### Maximum zone-centre phonon frequency without LO shift across crystals of three elements

Which of 11 crystals of three elements gives a maximum zone-centre phonon frequency without LO shift of 402.56 cm⁻¹? We accept results within 10.00 cm⁻¹. Calculations use PBEsol in VASP, one candidate at a time.

The table below gives the known mean atomic mass of each candidate.

```
candidate          mean atomic mass (u)
Li2CrSe2 (P-4m2)                     45
Li2TiAl (Heusler)                    22
In2CoCu (Heusler)                    88
ScB3N4 (P-43m)                       17
MgZn2O3 (R3)                         34
TiCoSi (Pnma)                        45
CaRu2P2 (I4/mmm)                     61
TaVGe (P3m1)                        102
Al2SeS2 (Imm2)                       39
KCrO2 (R-3m)                         31
Sr3PCl3 (Pm-3m)                      57
```

We pick candidates using earlier results for crystals of three elements. In that group, a higher mean atomic mass mostly means a lower maximum zone-centre phonon frequency without LO shift.

The first candidate is In2CoCu. Its maximum zone-centre phonon frequency without LO shift comes out as 173.65 cm⁻¹.

Since the value is too low, we look for a lower mean atomic mass. CaRu2P2 has 61 u. It gives 392.05 cm⁻¹.

A straight line through the last two points hits the target near a mean atomic mass of 60 u. The best remaining match is Sr3PCl3, at 57 u. Its result is 225.94 cm⁻¹.

With Sr3PCl3, the value moved away from the target. This shows that the mean atomic mass is only a rough guide. Since the value is too low, we look for a lower mean atomic mass. MgZn2O3 has 34 u. It gives 552.78 cm⁻¹.

Too high. We move to a higher mean atomic mass and try Li2CrSe2 (45 u). The result is 395.58 cm⁻¹.

This crystal meets the target of 402.56 cm⁻¹ within the tolerance. We stop here, after five runs.